# Matching a wanted formation energy within crystals that contain zirconium

There are 16 crystals that contain zirconium to choose from. We want a formation energy of -1.59 eV/atom, with a tolerance of 0.05 eV/atom. GPAW computes one candidate at a time with PBE+D3(BJ). For every candidate, the mean atomic mass is already known. It is listed below.

```
candidate            mean atomic mass (u)
ZrHfTa2Te8 (P2/m)                   137.7
Zr3TiSe8 (Pmm2)                      79.4
ZrPt2Te5Se (P3m1)                   133.2
ZrHf4Ti3S16 (P-3m1)                  60.9
ZrHf3Te4Se2S2 (Cm)                  113.3
ZrTiN2Cl2 (P2/m)                     39.7
ZrVTe2S2 (P3m1)                      76.9
ZrTiSe4 (P-3m1)                      75.8
Zr2TeSe2S (P3m1)                     83.3
ZrHf2NbSe8 (P-3m1)                   97.7
ZrHfTiS6 (P3m1)                      56.7
ZrTaSnS6 (Cm)                        64.8
ZrHfSn3Se5S5 (P3m1)                  78.7
ZrHf3N4Cl4 (Cm)                      68.7
Zr2HfTaTe8 (P2/m)                   130.2
ZrHf3Se8 (P2/m)                     104.9
```

We limit the rule to crystals that contain zirconium. For these, earlier results show that a higher mean atomic mass mostly means a higher formation energy. The next candidate is chosen accordingly.

Zr2TeSe2S is calculated first. Its formation energy is -1.17 eV/atom. Too high. The next candidate needs a lower mean atomic mass. We take ZrHfTiS6, at 56.7 u. The result is -1.58 eV/atom. That is the crystal we wanted. The search took two runs.